**Adjusting biaxial strain in the (001) plane in SnPS3 (P2_1/c) until the minimum direct gap matches the target**

Goal: a minimum direct gap of 1.907 eV for SnPS3 (P2_1/c), within 0.004 eV, by tuning the biaxial strain in the (001) plane. Calculations: PBE in GPAW. The settings open to me are -0.75, 0, +0.75 and +1.5 %, and nothing else.

The first run, at 0 %, gives 1.879 eV. Too low. With a single point I cannot tell the direction, so I tried +1.5 % as well and got 1.929 eV.

A straight line through the last two runs reaches the target at about +0.84 %. The nearest setting available is +0.75 %, which gives 1.908 eV. This is within tolerance, so the search ends after three runs.

The table below collects the runs from this entry in the order I ran them.

```
strain (%)  minimum direct gap (eV)
0                             1.879
1.5                           1.929
0.75                          1.908
```